Using PBEsol+U in SIESTA, we calculate the band gap of 13 crystals of space group Cmmm one by one until one reaches 3.547 eV, within 0.060 eV.

Values of the volume per atom for all candidates, known from earlier calculations, are given here.

```
candidate     volume per atom (Å³)
NaCoF4                      12.765
SiGeO4                       8.758
ZrTi2Pb3O9                  12.988
Ba2SrHf2TiO9                13.607
Ba3Ti2SnO9                  13.272
HfSiO4                      10.146
Ba2SrTi3O9                  12.544
Ba2SrHf3O9                  14.150
Ba2SrHfTi2O9                13.086
GeSnO4                      11.101
HfTi2Pb3O9                  12.878
Ti2SnPb3O9                  12.834
TiGeO4                      10.197
```

Earlier data on crystals of space group Cmmm show a tendency that helps here. Those with a larger volume per atom mostly also have a larger band gap, and the next candidate is chosen accordingly.

The first candidate is SiGeO4, with a band gap of 2.551 eV.

Since the result lies below the target, we turn to a crystal with a larger volume per atom. This is TiGeO4, at 10.197 Å³, and it gives 1.300 eV.

Contrary to the rule of thumb, TiGeO4 takes the value further from the target. Clearly the volume per atom is not the only factor, and we go on. Since the result lies below the target, we turn to a crystal with a larger volume per atom. This is Ba2SrHf3O9, at 14.150 Å³, and it gives 3.516 eV.

This crystal meets the target of 3.547 eV, and the search stops after three runs.